## Step by step: reaching a chosen volume per atom in Zn2TeS (P-4m2) by changing the biaxial strain in the (001) plane

Here we search for the biaxial strain in the (001) plane that gives Zn2TeS (P-4m2) a volume per atom of 24.74 Å³, with a tolerance of 0.04 Å³, by running Stillinger-Weber calculations in LAMMPS 22 Jul 2025. Runs are available at -1.5, 0, +1.5 and +3 % and at no other settings.

Our starting point is −1.5 %, which gives 23.99 Å³. It helps to recall that stretching a crystal usually gives it more volume. With the value too low, this points us toward +1.5 %, which gives 24.49 Å³. The straight line through our last two points crosses the target near +3.0 %. Running at +3 %, the closest setting, gives 24.76 Å³. This lies within the tolerance, so we are done.